**Finding the strain along [010] under uniaxial stress that gives Li8SiGeO8 (Amm2) a chosen band gap**

At what strain along [010] under uniaxial stress does the band gap of Li8SiGeO8 (Amm2) reach 4.41 eV, to within 0.01 eV? We answer this with calculations using PBE+D3 in SIESTA. Before these calculations, the structures were relaxed with a different method, PBE. We can carry out runs at -0.5, 0, +0.5 and +1 % and at no other settings.

The first run, at 0 %, gives 4.44 eV. This is too high, and a single run does not tell us which way to go. A second run at -0.5 % gives 4.48 eV. By a straight-line estimate from the two latest runs, we need about +0.38 %. The closest setting is +0.5 %, which gives 4.41 eV. This is within the tolerance, and the search ends here after three runs.

The following table summarizes each run described so far, keeping the order in which they were made.

| strain (%) | band gap (eV) |
|---|---|
| 0 | 4.44 |
| -0.5 | 4.48 |
| 0.5 | 4.41 |